At which share of Te replaced by Se does the lattice parameter a of CdTe (zinc blende) come to 6.2078 Å, within 0.0200 Å? We answer this with PET-MAD-S 1.6+D3(BJ) calculations in UPET 0.3.1. We can run the calculation at 0, 25, 50, 75 and 100 %, and at no other setting.

We start at 100 %. The result is 6.0997 Å. An extreme setting was tried first. The value there is too low. Only one direction is left open. Setting 50 % is run next. It yields 6.3113 Å. From the last two runs, a straight line gives about 74 %. We take 75 %, the nearest setting. It returns 6.2061 Å. That lies within the tolerance. The search took three runs.